For GaN (wurtzite), we search for the strain along [1-100] under uniaxial stress that gives a lattice thermal conductivity at 300 K of 194.62 W/(m K) within 2.00 W/(m K), using PBEsol in VASP. The data set contains runs at -2.4, -1.2, 0, +1.2 and +2.4 % only.

The search begins at 0 %, which gives 224.07 W/(m K). The value lies above the target. A single run cannot tell the direction, so we try -2.4 % next and obtain 231.62 W/(m K). Since the result moves away from the target, the next run goes to +2.4 %, on the other side. It gives 194.37 W/(m K). This lies within the tolerance, so the search stops.